Which of 10 crystals of three elements has an effective hole mass of 2.70 mₑ, to within 0.10 mₑ? The effective hole mass is calculated with vdW-DF2 in SIESTA, one candidate at a time. Relaxation of the structures was done first, with PBE.

Each candidate has a known band gap from earlier calculations. They are as follows.

```
candidate,structure,band gap (eV)
Sc5GaN6,C2/m,0.4
CrInO3,R3c,1.2
Zn3As2O8,C2/c,2.2
Na3ICl2,P-3m1,2.9
WSnO5,Pmn2_1,0.9
Ga5As2P3,R3m,0.7
VCoSi,half-Heusler,0.6
Zn3CdO4,Amm2,0.4
Al5As3P2,R3m,1.7
MgZn3O4,P-43m,1.6
```

Earlier results suggest a rule for crystals of three elements. Those with a larger band gap mostly show a larger effective hole mass, and the next candidate is picked accordingly.

1. First candidate: CrInO3. It gives 3.02 mₑ.
2. Too high. The next candidate should have a smaller band gap, so WSnO5 (0.9 eV) is tried. It gives 2.65 mₑ.

Having found the crystal that meets the target, the search stops after two runs.